Finding the strain along the line at right angles to a shortest lattice vector under uniaxial stress that gives InS (single layer) a chosen minimum direct gap

At which strain along the line at right angles to a shortest lattice vector under uniaxial stress does the minimum direct gap of InS (single layer) reach 1.89 eV, within 0.01 eV? Calculations with PBE in FLEUR answer this. Calculations are available only at -1.6, -0.8, 0, +0.8 and +1.6 %.

The first run, at 0 %, gives 1.80 eV.

The result lies below the target, and one run cannot tell which way to move. Trying −1.6 % gives 1.89 eV. This is within the tolerance, so the search ends after two runs.